Among 8 crystals that contain platinum, we want one with a mean nearest-neighbour distance of 2.5060 Å, give or take 0.0200 Å. The calculations use PET-OMAD-S in UPET and treat one candidate per run.

To guide the choice, here is the mean atomic mass of every candidate, known before the search.

| candidate | structure | mean atomic mass (u) |
|---|---|---|
| PtGe3TeSe3 | P4/mmm | 97 |
| PtP2 | Pa-3 | 86 |
| Pt7Sb | Fm-3m | 186 |
| NiPd2PtSi4 | Pm | 72 |
| Pt4TeS3 | I-42m | 126 |
| InPt3 | Cu3Au type | 175 |
| Pt3W | I4/mmm | 192 |
| Li2InPt | F-43m | 81 |

To choose the next candidate, the workflow relies on earlier results for crystals that contain platinum: in these, a higher mean atomic mass mostly comes with a larger mean nearest-neighbour distance.

The search begins with NiPd2PtSi4, whose mean nearest-neighbour distance is 2.3746 Å. Since the value is too low, we pick PtGe3TeSe3, whose mean atomic mass is higher at 97 u. The calculation gives 2.7276 Å. Fitting a straight line to the last two results places the target at a mean atomic mass of about 81 u. Li2InPt, at 81 u, is the closest of those left, and its result is 2.7256 Å. After three runs, the workflow stops without finding a suitable crystal. The earlier results and the search rule point to a mean atomic mass between 72 u and 81 u. No candidate left to try lies in that interval, and the nearest value we obtained was 2.3746 Å, for NiPd2PtSi4.